### On the dependence of the density of states near the Fermi level of Co3Pt2 (P-3m1) on biaxial strain in the (0001) plane

This section determines the biaxial strain in the (0001) plane at which Co3Pt2 (P-3m1) attains a density of states near the Fermi level of 0.947 states/eV per atom, within 0.006 states/eV per atom, using WC calculations carried out in FLEUR MaX-R8.1. Before these calculations, all structures were relaxed with PBEsol. Calculations are available at -1.5, -0.75, 0, +0.75 and +1.5 % and at no other settings.

The first run, at 0 %, gives 0.964 states/eV per atom.

Because one result cannot indicate the direction, and this one lies above the target, a second point at +0.75 % is calculated. It comes out at 1.000 states/eV per atom.

The last step went the wrong way, so the next run is placed on the other side, at -0.75 %. It gives 0.933 states/eV per atom.

Both -0.75 % and 0 %, adjacent in the list of settings, give results on opposite sides of the target of 0.947 states/eV per atom, and neither is close enough. The nearer is -0.75 %, with 0.933 states/eV per atom. Interpolating linearly between them gives about -0.41 %.